For BN (P-6m2), the band gap depends on the biaxial strain in the (0001) plane. The aim is a band gap of 4.220 eV, within 0.010 eV. We calculate it with GFN1-xTB in tblite 0.8.0. Only the settings -3, -2, -1 and 0 % can be computed. Values between them are not available.

The first setting is -2 %. It gives 4.132 eV.
This is too low. One run does not show which way to go. A second run is therefore made at 0 %. It gives 3.972 eV.
A linear estimate from the last two results points to about -3.1 %. We take the closest setting, -3 %, and obtain 4.214 eV.
The target of 4.220 eV is thus met. The search required three runs.